Which of 13 crystals that contain niobium has a density of states near the Fermi level of 0.50 states/eV per atom, within 0.03 states/eV per atom? The density of states near the Fermi level is calculated for one candidate at a time, with r2SCAN in GPAW 26.7.0.

Earlier calculations give the volume per atom for each candidate, as shown below.

```
candidate    structure  volume per atom (Å³)
NbSi3C4           P3m1                 11.31
Nb3Ir            Pm-3n                 17.06
TiNb4Ru5        P4/mmm                 15.52
HfNbWC3           P3m1                 11.29
ZrNbCN          P4/mmm                 11.74
ZrNbN2            R-3m                 11.32
TaNbCN            Pmm2                 11.13
HfNbIr6          Fm-3m                 15.08
Ti2TaNbSi4        Pmmm                 15.13
NbAu2           P6/mmm                 17.43
Nb3Ga       Cu3Au type                 17.16
Nb2CrCN2         P-3m1                 10.39
Hf2NbCN2         P-3m1                 11.61
```

In earlier results for crystals that contain niobium, the volume per atom and the density of states near the Fermi level mostly rise together: a larger volume per atom goes with a higher density of states near the Fermi level. This is used to select the next candidate.

1. The first candidate is HfNbWC3, and its density of states near the Fermi level comes out as 0.34 states/eV per atom.
2. Too low. We move to a larger volume per atom and take ZrNbCN, whose volume per atom is 11.74 Å³. The result is 0.36 states/eV per atom.
3. A linear estimate from the last two results suggests a volume per atom of about 14.89 Å³. The closest remaining candidate is HfNbIr6, at 15.08 Å³, which yields 0.49 states/eV per atom.

This agrees with the target of 0.50 states/eV per atom within the tolerance, which identifies the crystal sought after three runs.